This entry tracks the search for the biaxial strain in its plane that brings the film height of ZrSnTe4 (single layer) to 3.517 Å, within 0.006 Å, using PET-OMat-S calculations in UPET 0.3.1. The available runs cover 0, +0.8, +1.6 and +3.2 %, and nothing in between or beyond.

Starting at 0 %, we get 3.552 Å.

An extreme setting was tried first. The value there is too high. Only one direction is left open. Setting +0.8 % is run next. It yields 3.521 Å.

This is close enough to the target of 3.517 Å, and the search ends after two runs.